Searching among films that contain tin for a given surface energy

This search runs through 14 films that contain tin to find a surface energy of 1.20 J/m², allowing 0.05 J/m². Calculations with PBEsol in GPAW are done for one crystal at a time.

The table lists the mean nearest-neighbour distance of each candidate, taken from earlier calculations.

| candidate | crystal structure | film | mean nearest-neighbour distance (Å) |
|---|---|---|---|
| TiSnSe4(110) | Imma | 7.8 Å | 2.5134 |
| Sn2SeS(100) | Pmn2_1 | 6.2 Å | 2.5554 |
| Na2ZnSnO4(010) | C2/m | 4.7 Å | 2.0390 |
| Ge2SnTe2Se(11-20) | P3m1 | 8.4 Å | 2.7177 |
| Tl2NiSnTe4(100) | I-42m | 8.4 Å | 2.7349 |
| SnSeS(110) | I4_1md | 5.3 Å | 2.5138 |
| Ge2SnSe2S(11-20) | P3m1 | 7.9 Å | 2.5424 |
| BaAu2Sn2(100) | P4/nmm | 7.1 Å | 2.9117 |
| GeSnTe2(11-20) | C2/m | 8.6 Å | 2.8169 |
| SnPb2TeSe2(100) | Immm | 4.3 Å | 2.8286 |
| FeRu2Sn(110) | Heusler | 6.5 Å | 2.5840 |
| Ge2SnO6(001) | C2/c | 5.3 Å | 1.7995 |
| ScCoSn(110) | Fmmm | 9.1 Å | 2.5185 |
| SnTe(001) | rock salt | 18.9 Å | 2.9996 |

For films that contain tin, earlier results indicate that the surface energy is mostly lower where the mean nearest-neighbour distance is larger. This serves as a guide.

The first candidate is SnSeS(110). Its surface energy comes out as 0.34 J/m².

This is too low, so a crystal with a smaller mean nearest-neighbour distance is next: Ge2SnO6(001), with 1.7995 Å. It gives 1.23 J/m².

The target was 1.20 J/m². This crystal meets it within the tolerance, so the search stops here.